**Screening crystals that contain platinum for a target degree of spin polarisation near the Fermi level**

Among 8 crystals that contain platinum, the aim is to find one whose degree of spin polarisation near the Fermi level is 52 %, within 2 %. Each candidate is calculated in turn with vdW-DF using SIESTA. The geometries come from an earlier relaxation with PBEsol. The candidates and their known mean atomic mass are as follows:

| candidate | mean atomic mass (u) |
|---|---|
| MnFeNi3Pt3 (Pmm2) | 109 |
| FeCoNiPt (Pmmm) | 92 |
| CoNi2PtRu4 (P4/mmm) | 97 |
| CoNi2PtMo4 (P4/mmm) | 94 |
| Fe2PdPt (Pmmm) | 103 |
| MnFePt6 (P4/mmm) | 160 |
| CoNi2Cu4Pt (P4/mmm) | 78 |
| Fe4CoNi2Pt (P4/mmm) | 74 |

Among crystals that contain platinum, a higher mean atomic mass has mostly gone with a lower degree of spin polarisation near the Fermi level in earlier results, and the search uses this as a guide.

Starting with MnFePt6, the degree of spin polarisation near the Fermi level comes out at 1 %.

Too low, so Fe2PdPt is tried next, with a lower mean atomic mass of 103 u. Its result is 51 %.

With this result the target is met, and the search among the crystals is complete.